To find which of 13 crystals that contain zinc reaches an effective electron mass of 0.284 mₑ within 0.010 mₑ, the candidates are calculated in turn with r2SCAN in VASP 6.6.1. Before these calculations, the structures had been relaxed with a different method, LDA.

For each candidate, the band gap is already known from previous calculations and is listed below.

| candidate | band gap (eV) |
|---|---|
| MgZnSi2O6 (R3) | 5.67 |
| Mg3ZnSe4 (P4/mmm) | 0.83 |
| Mg6ZnCdS8 (Cmmm) | 1.53 |
| Mg6ZnCdSe8 (Cmmm) | 0.84 |
| Zn2SiGeP4 (I-4) | 1.31 |
| Zn2Cd2Te3Se (R3m) | 0.76 |
| MgZnF4 (Cmmm) | 5.83 |
| MgZnSe2 (R3m) | 2.41 |
| MgZnSn2O6 (R3) | 2.87 |
| Mg6ZnCdO8 (Cmmm) | 2.64 |
| MgZn2CdO4 (Pmm2) | 1.26 |
| Zn2Cd2TeSe3 (R3m) | 0.38 |
| MgZnGe2O6 (R3) | 3.91 |

The choice of candidates is guided by earlier results for crystals that contain zinc: there, a larger band gap mostly comes with a larger effective electron mass.

The search begins with Mg6ZnCdSe8, which gives 0.269 mₑ. The result is below the target. The search therefore moves to a crystal with a larger band gap, MgZn2CdO4 (1.26 eV), which gives 0.222 mₑ. The result for MgZn2CdO4 moved away from the target, against the rule of thumb, so the band gap is not all that decides the outcome. The search continues. Since the value is too low, a candidate with a larger band gap is chosen next. This is MgZnSe2, whose band gap is 2.41 eV, and its result is 0.164 mₑ. Contrary to the rule of thumb, MgZnSe2 lies further from the target than the previous candidate. This shows that the band gap is not the only factor, and the search goes on. To bring the value up, the next candidate should have a larger band gap. The choice is MgZnGe2O6, at 3.91 eV, which gives 0.308 mₑ. To bring the value down, the next candidate should have a smaller band gap. The choice is MgZnSn2O6, at 2.87 eV, which gives 0.279 mₑ. This crystal is the one that was looked for, so the search ends here.